## Which of the films that contain germanium has the target work function?

This search covers 11 films that contain germanium. The goal is a work function of 4.871 eV within 0.040 eV, and we calculate candidates one at a time using PBE in GPAW 26.7.0.

Earlier calculations give the mean nearest-neighbour distance of each candidate, listed below.

| candidate | crystal structure | film | mean nearest-neighbour distance (Å) |
|---|---|---|---|
| LaIrGe3(100) | I4mm | 4.5 Å | 2.63 |
| MnNi2Ge2(001) | Cmcm | 5.0 Å | 2.41 |
| W3Si4Ge2(010) | C2/m | 9.2 Å | 2.55 |
| LaRhGe3(100) | I4mm | 6.7 Å | 2.60 |
| TiSiGe(110) | F222 | 8.5 Å | 2.55 |
| ZrGe(001) | Pnma | 10.8 Å | 2.72 |
| Rh3SiGe2(100) | – | 9 Å, Si at the surface | 2.42 |
| WSiGe(010) | Fmm2 | 20.9 Å | 2.60 |
| NiPd2IrGe2(001) | P-4m2 | 19.3 Å | 2.48 |
| WMoSi2Ge2(100) | – | 8 Å, Ge at the surface | 2.62 |
| RhGe(100) | Pnma | 11.4 Å | 2.47 |

Past results for films that contain germanium point the way: a larger mean nearest-neighbour distance has mostly come with a smaller work function, and the choice follows from that.

1. We start with WSiGe(010), which gives a work function of 4.361 eV.
2. Too low a value calls for a smaller mean nearest-neighbour distance. The candidate RhGe(100), with 2.47 Å, is calculated next and gives 4.537 eV.
3. That is too low, so a crystal with a smaller mean nearest-neighbour distance is next: MnNi2Ge2(001), whose mean nearest-neighbour distance is 2.41 Å. It gives 4.893 eV.

With that, the crystal we were after is found, after three runs.